Calculations with PET-OMat-S+D3(BJ) in UPET are used to establish the biaxial strain in the (001) plane that gives W4TeSe7 (Pm) a mean nearest-neighbour distance of 2.5605 Å, to within 0.0009 Å. Runs are limited to the following settings: -1.6, -0.8, 0, +0.8 and +1.6 %.

The initial run is carried out at −1.6 % and gives 2.5426 Å. Because stretching a crystal usually moves its atoms apart, a value that is too low indicates on which side the search should continue. Accordingly, −0.8 % is tried next, and 2.5468 Å is obtained. A straight line through the last two runs reaches the target at about +1.81 %. The nearest available setting, +1.6 %, gives 2.5605 Å. With this result inside the tolerance, the search is complete after three runs.